Target: a Young's modulus of 112.3 GPa within 7.0 GPa, among 10 crystals of space group R3m that contain copper. Each candidate was calculated individually with MACE-MPA-0 using MACE.

The table below lists the volume per atom of each candidate as known from earlier calculations.

```json
[
  {"candidate": "CuGeAsSe", "volume per atom (Å³)": 22.4},
  {"candidate": "Li4In2CoCu", "volume per atom (Å³)": 15.6},
  {"candidate": "CoNi2Cu", "volume per atom (Å³)": 11.2},
  {"candidate": "MgCu4O5", "volume per atom (Å³)": 11.8},
  {"candidate": "CdCu3SiSnO8", "volume per atom (Å³)": 11.7},
  {"candidate": "CuGeBiSe", "volume per atom (Å³)": 26.7},
  {"candidate": "CuSeCN", "volume per atom (Å³)": 19.8},
  {"candidate": "TaNi3CuW", "volume per atom (Å³)": 12.7},
  {"candidate": "AlCu2Ag", "volume per atom (Å³)": 14.5},
  {"candidate": "CuGeSbSe", "volume per atom (Å³)": 25.3}
]
```

For crystals of space group R3m that contain copper, earlier results indicate that the Young's modulus tends to be lower when the volume per atom is larger. This was used to select the next candidate.

The calculation for CuSeCN, taken first, yields 27.1 GPa. The result is too low. The next candidate, AlCu2Ag, has a smaller volume per atom (14.5 Å³) and gives 96.7 GPa. From a straight line through the previous two results, the target corresponds to a volume per atom of about 13.3 Å³. TaNi3CuW, at 12.7 Å³, is nearest among those left. Its result is 279.4 GPa. The search was stopped after three runs. According to the results so far and the rule used to select candidates, the sought crystal should have a volume per atom in the range 12.7 Å³ to 14.5 Å³. No untried candidate lies in this range, and the closest value obtained was 96.7 GPa, for AlCu2Ag.